Looking through crystals of space group P-6m2 that contain carbon for a given density

Which of 10 crystals of space group P-6m2 that contain carbon has a density of 8.624 g/cm³, within 0.300 g/cm³? To find out, the density is calculated with PET-OMAD-S in UPET for one candidate at a time.

The known values of the mean atomic mass for all candidates are collected in the table below.

| candidate | mean atomic mass (u) |
|---|---|
| TaNb3C4 | 63.46 |
| Ti4AlGaC2 | 39.02 |
| Ta6AlSiC4 | 99.07 |
| HfAlWC | 100.33 |
| TiAlWC | 67.67 |
| Ti4HgPbC2 | 77.91 |
| Ta6AlSnC4 | 106.62 |
| Ta6AlGeC4 | 102.78 |
| TaW2CN2 | 98.11 |
| Zr4AlCdC2 | 66.04 |

The search is guided by a trend seen in earlier results for crystals of space group P-6m2 that contain carbon, namely that those with a higher mean atomic mass mostly also have a higher density.

Starting with HfAlWC, we obtain a density of 11.577 g/cm³. We are above the target, so a crystal with a lower mean atomic mass comes next. For TiAlWC, with 67.67 u, the value is 8.533 g/cm³. With this value inside the tolerance, the search is complete after two runs, and this crystal is the one sought.